Target: a density of 8.810 g/cm³ for MnFe3 (Pmm2), within 0.020 g/cm³. Variable: biaxial strain in the (010) plane. Method: PET-OMat-S in UPET. The available settings are limited to -1.6, -0.8, 0, +0.8 and +1.6 %.

The first run, at 0 %, gives 9.055 g/cm³. Current result: too high. Because stretching a crystal usually lowers its density, the search moves to +0.8 %. Result: 8.946 g/cm³. From a straight line through the two latest results, the target is expected near +1.80 %. At +1.6 %, the nearest setting available, the result is 8.802 g/cm³. The result lies within tolerance. Total: three runs.